Which of 15 films that contain zirconium has a minimum direct gap of 2.701 eV, within 0.100 eV? The minimum direct gap is calculated with PBE in GPAW, one candidate at a time.

Earlier calculations have given the mean nearest-neighbour distance for every candidate. These values are collected below.

| candidate | crystal structure | film | mean nearest-neighbour distance (Å) |
|---|---|---|---|
| Zr2Ti2SeO7(100) | – | 8 Å, Se at the surface | 1.97 |
| ZrHf3O8(010) | Cmmm | 6.9 Å | 2.00 |
| ZrHfSe4(010) | P2_1/m | 7.9 Å | 2.57 |
| ZrTiS4(010) | P2_1/m | 7.5 Å | 2.34 |
| Sr2ZrHfO6(001) | P2_1/c | 11.7 Å | 2.12 |
| ZrSiO4(001) | I4_1/a | 8.0 Å | 1.75 |
| ZrHfSeO3(010) | – | 10 Å, Se at the surface | 2.22 |
| ZrHfO4(100) | Cmmm | 10.3 Å | 2.03 |
| ZrHfSO3(010) | – | 10 Å, S at the surface | 2.18 |
| ZrGeO4(001) | I4_1/a | 5.3 Å | 1.86 |
| ZrTiPb2O6(010) | Amm2 | 12.0 Å | 2.03 |
| Zr3Ti2O10(100) | – | 9 Å, Ti at the surface | 1.97 |
| ZrTiO4(010) | P2_12_12 | 12.8 Å | 1.92 |
| ZrSiC2(11-20) | R3m | 6.6 Å | 1.93 |
| BaZrS3(100) | Pnma | 10.8 Å | 2.61 |

In earlier results for films that contain zirconium, the mean nearest-neighbour distance and the minimum direct gap mostly change in opposite directions: a larger mean nearest-neighbour distance is accompanied by a smaller minimum direct gap. The choice of candidates follows this trend.

Starting with Zr2Ti2SeO7(100), the result is 2.489 eV. The value falls short of the target. Next, ZrTiO4(010) is chosen for its smaller mean nearest-neighbour distance (1.92 Å), and 2.744 eV is obtained. The crystal looked for is thus identified, its result matching the target of 2.701 eV.